This search looks among 8 crystals that contain oxygen for an elastic constant C44 of 23.79 GPa within 4.00 GPa. Candidates are taken one by one, and each is calculated with PET-OMAD-S in UPET 0.3.1. For each candidate, the volume per atom is available from earlier calculations:

```
candidate         structure  volume per atom (Å³)
IrO2                 rutile                  10.5
MgCO3                  R-3c                   9.3
ZnWPb2O6              Fm-3m                  12.7
Rb2MoO4              spinel                  19.3
SnO2               I4_1/amd                  13.7
SrHgO2                 R-3m                  19.8
BaTiO3     cubic perovskite                  12.6
KYO2                   R-3m                  15.7
```

Earlier results for crystals that contain oxygen show that those with a larger volume per atom mostly have a lower elastic constant C44, and we use this to guide the choice.

1. First, BaTiO3 is calculated, with a result of 122.62 GPa.
2. Because the last result is too high, the next choice is SrHgO2, a crystal with a larger volume per atom (19.8 Å³). It gives 6.27 GPa.
3. We next take Rb2MoO4, whose volume per atom of 19.3 Å³ is closest to the linear estimate of 18.7 Å³ from the last two results. It gives 14.47 GPa.
4. Because the last result is too low, the next choice is KYO2, a crystal with a smaller volume per atom (15.7 Å³). It gives 33.38 GPa.

After four runs, we stop the search without having found the crystal we were looking for. The rule we followed, together with the values obtained so far, places the wanted volume per atom between 15.7 Å³ and 19.3 Å³. No candidate left on the list lies in that interval. The nearest value we obtained was 14.47 GPa, for Rb2MoO4.